Using PET-OMat-S in UPET, we look for the share of Cd replaced by Hg that gives CdNi2Pb (P-6m2) a lattice parameter a of 5.284 Å, within 0.002 Å. For this question the available settings are 0, 33.3, 66.7 and 100 %, and the answer must be drawn from among them.

At 0 %, the starting point, the result is 5.277 Å.
Because the opening run used a setting at the end of the range and fell short, every remaining candidate lies on a single side of it. We take 66.7 % next and obtain 5.294 Å.
By a linear estimate from the two latest runs the target lies at about 27 %, so the next run is made at 33.3 %, the nearest setting available. It gives 5.285 Å.
This is close enough to the target, and no further run is needed.